## Tuning the mean nearest-neighbour distance of GaP (zinc blende) by pressure

For GaP (zinc blende), the pressure is sought at which the mean nearest-neighbour distance equals 2.3748 Å to within 0.0010 Å. The calculations employ PET-OMat-S and were run in UPET 0.3.1. The runs are restricted to 0, 0.5, 1 and 2 GPa, and no other settings are available.

The initial run was made at 0.5 GPa and produced 2.3791 Å.

Because pressure usually brings the atoms closer together, a value that is too high indicates which side of the range to pursue. The run at 1 GPa was chosen on that basis and yields 2.3741 Å.

This value agrees with the target of 2.3748 Å within the tolerance, and the search ends here.